**Search over thickness of a film with (100) faces for the target band gap of ThSeO (P4/nmm)**

At which thickness of a film with (100) faces does the band gap of ThSeO (P4/nmm) come to 1.88 eV, within 0.06 eV? Calculations with LDA in VASP 6.6.1 answer this. Structural relaxation was done separately, with r2SCAN, prior to these calculations. The accessible settings are limited to 4, 6, 8 and 10 Å.

The first run, at 10 Å, gives 1.37 eV. The extreme setting used first gave a value below the target, so the search continues on one side only, with 8 Å. The result is 1.70 eV.

Correct direction, insufficient step. Next: 6 Å. Result: 1.86 eV. This is within tolerance of the target, and the search ends.

The table below lists every run described above, in order of execution.

```
thickness (Å)  band gap (eV)
10                      1.37
8                       1.70
6                       1.86
```